At what biaxial strain in the (111) plane does the minimum direct gap of Be4Se3S (P-43m) reach 3.513 eV, within 0.010 eV? Calculations with G0W0@PBE in VASP answer this. All crystal structures had been relaxed with PBE before these calculations. Runs are possible only at -3, -2, -1 and 0 %.

We start at -1 % and get 3.606 eV. That is too high. One run does not show which way to go, so we try -2 %. This gives 3.514 eV. The target is 3.513 eV, and this result lies within the tolerance. We stop here.